At which biaxial strain in the (001) plane does the minimum direct gap of Cd2Bi2S4IBr (Cm) reach 2.52 eV, to within 0.01 eV? Calculations with HSE06@PBE in GPAW 26.7.0 answer this. Geometries come from an earlier relaxation with r2SCAN. Runs are possible only at 0, +1.2, +2.4 and +3.6 %.

A first run is made at 0 %. It gives 2.55 eV. +2.4 % comes next and gives 2.42 eV. The opening run, made at the end of the range, came out too high, which left only one direction to search. The target lies between the results at 0 % and +2.4 %, so the next run is at +1.2 %. It gives 2.48 eV. The results for 0 % and +1.2 % lie on either side of 2.52 eV. These are adjacent settings, so there is nothing left to try, and neither is within the tolerance. Of the two, 0 % comes closer with 2.55 eV. Interpolating linearly gives about +0.5 % for the target.